**Search over biaxial strain in the (10-10) plane for a chosen density in SiO2 (P6_322)**

This section records a search for the biaxial strain in the (10-10) plane that brings the density of SiO2 (P6_322) to 2.075 g/cm³, with a tolerance of 0.006 g/cm³. All runs use PBE in VASP. Calculations are available only at the following settings: -1.2, 0, +1.2 and +2.4 %.

A first calculation at +1.2 % gives 2.001 g/cm³. As the result to date is too low, and because stretching a crystal usually lowers its density, the search moves to 0 %. This gives 2.043 g/cm³. On a straight line through the two latest runs, the target falls at about −0.9 %. At −1.2 %, the nearest setting, the value is 2.078 g/cm³. The result agrees with the target of 2.075 g/cm³ within the tolerance, so the search stops here.